The task is to find the biaxial strain in the (010) plane at which InSe (C2/m) has a mean nearest-neighbour distance of 2.700 Å, within 0.002 Å. The calculations use PBE+D3(BJ) in VASP. Runs are possible only at 0, +0.75, +1.5 and +2.25 %.

The search begins at 0 %, which gives 2.689 Å.

So far the value is too low. It is known that stretching a crystal usually moves its atoms apart. This points to +0.75 % as the next setting. The result is 2.700 Å.

The result is close enough to the target. No further runs are needed.